## Searching among crystals that contain oxygen for a given density

Among 13 crystals that contain oxygen, we look for one whose density is 4.3 g/cm³, to within 0.2 g/cm³. Each candidate is calculated in turn with r2SCAN+D3(BJ), using the unnamed plane-wave code.

The mean atomic mass is already known for all candidates. It is listed in the following table.

| candidate | structure | mean atomic mass (u) |
|---|---|---|
| SiO2 | P6_3/mmc | 20.03 |
| SnO2 | P4_2/nmc | 50.24 |
| V2O5 | C2/c | 25.98 |
| HfTaSi2O8 | C2/m | 45.30 |
| CuSn3O4 | Pmm2 | 60.46 |
| TiSnO4 | I4_1md | 38.43 |
| BaSrTi2O6 | P4mm | 41.67 |
| H5C9SClO | P-1 | 11.57 |
| MgZnO2 | P-4m2 | 30.42 |
| Y2Zr2O7 | Fd-3m | 42.93 |
| YGa3O6 | R3 | 39.41 |
| In2CdGeO6 | P-6m2 | 51.07 |
| V2O5 | Pmmn | 25.98 |

For crystals that contain oxygen, previous results indicate that the mean atomic mass and the density tend to rise together, those with a higher mean atomic mass mostly having a higher density. We use this to pick candidates. We begin with CuSn3O4 and obtain 5.9 g/cm³. Too high. Following the rule of thumb, we choose HfTaSi2O8, whose mean atomic mass of 45.30 u is lower, and find 6.2 g/cm³. With HfTaSi2O8 the value moved the wrong way. The mean atomic mass guides the search, but it does not decide everything, and we carry on. To bring the value down, we move to a lower mean atomic mass and take MgZnO2, at 30.42 u. The calculation gives 4.3 g/cm³. With this, the crystal that matches the target of 4.3 g/cm³ has been found.